Finding the share of N replaced by C that gives Zr3HfN4 (C2/m) the wanted lattice parameter c

To find the share of N replaced by C that brings the lattice parameter c of Zr3HfN4 (C2/m) to 5.6424 Å, within a tolerance of 0.0020 Å, a sequence of r2SCAN calculations was run with VASP. Only the settings 0, 6.25, 12.5 and 25 % are accessible to the calculations, which restricts the comparison to these points.

The first run, at 12.5 %, gives 5.6239 Å. The first value undershoots, and to learn which way to proceed a run at 0 % is added, which gives 5.6010 Å. A straight line through the last two runs reaches the target at about 22.6 %, and the nearest available setting, 25 %, gives 5.6427 Å. The result is therefore close enough to the target, and the search concluded after three runs.